Among 11 crystals that contain molybdenum, a crystal with a maximum zone-centre phonon frequency without LO shift of 599.1 cm⁻¹, within 20.0 cm⁻¹, is sought. Candidates are calculated one after another with SevenNet-0, using SevenNet. The volume per atom of each candidate is known from earlier calculations and is listed below.

\begin{tabular}{lr}
\hline
candidate & volume per atom (Å³) \\
\hline
WMo6 (R-3) & 15.962 \\
Ta3WMo2 (P4/mmm) & 17.004 \\
NbRe2Mo (C2/m) & 16.035 \\
Cr2RuMoN4 (Pmm2) & 9.243 \\
Co3Mo (Cu3Au type) & 11.634 \\
CuPtMo2 (Pmm2) & 14.599 \\
Ti3Mn4Mo (Fmmm) & 13.284 \\
Ta3VMo2C6 (Pm) & 10.697 \\
Zr2MoN3 (P-3m1) & 11.534 \\
Ca2FeMoSi2 (P-4m2) & 20.597 \\
CrMo3N4 (P2/m) & 9.792 \\
\hline
\end{tabular}

Among crystals that contain molybdenum, earlier results indicate that a larger volume per atom mostly goes with a lower maximum zone-centre phonon frequency without LO shift. The search uses this as a guide.

The first calculation concerns NbRe2Mo. Its maximum zone-centre phonon frequency without LO shift comes out at 203.2 cm⁻¹. Because the result lies below the target, the choice falls on a crystal with a smaller volume per atom, namely CrMo3N4 (9.792 Å³). The calculated value is 615.2 cm⁻¹. The crystal thus meets the target of 599.1 cm⁻¹, and the search concludes.